The goal is to find the biaxial strain in the (001) plane that gives AlGaAsP (Pmm2) a mean nearest-neighbour distance of 2.3983 Å, within 0.0010 Å. Calculations with PET-MAD-S 1.6 in UPET are used for this. The calculations can only be done at -3, -2, -1 and 0 %.

The first run, at -1 %, gives 2.3897 Å.

So far the result is too low. Since stretching a crystal usually moves its atoms apart, the next setting should be 0 %. The run with 0 % gives 2.3983 Å.

This is within the tolerance. The search is complete.